### Finding the pressure that gives HgSnPb2 (Cm) a chosen lattice parameter b

The question is which pressure brings the lattice parameter b of HgSnPb2 (Cm) to 3.3708 Å, within 0.0070 Å. Calculations with PBEsol in the unnamed code answer it. The available settings are 0, 1.5, 3, 4.5 and 6 GPa. No others can be run.

The first run, at 0 GPa, gives 3.4074 Å. So far the result is too high. Since pressure usually shortens the lattice parameters, the next setting is 3 GPa. It gave 3.3346 Å. A straight line through the last two runs reaches the target near 1.5 GPa. The nearest available setting is 1.5 GPa. It gives 3.3718 Å. At 1.5 GPa, the result is 3.3718 Å. This meets the target of 3.3708 Å. The search took three runs.